Finding the biaxial strain in the (0001) plane that gives InN (wurtzite) the wanted mean nearest-neighbour distance

The aim is to locate the biaxial strain in the (0001) plane for which InN (wurtzite) has a mean nearest-neighbour distance of 2.1631 Å, accurate to 0.0010 Å, and Quantum ESPRESSO 7.5 calculations at the PBEsol level serve this purpose. Calculations are available only at 0, +1, +2 and +3 %, so the answer has to be drawn from these settings.

A calculation at 0 % provides the starting value of 2.1525 Å.
The result so far was too low, and since stretching a crystal usually moves its atoms apart, the next run used +2 %, which gave 2.1709 Å.
Linear estimation from the two most recent results places the target near +1.2 %. The closest setting on offer is +1 %, where the result is 2.1629 Å.
Since this meets the target of 2.1631 Å within the tolerance, the search ended here, having required three runs in all.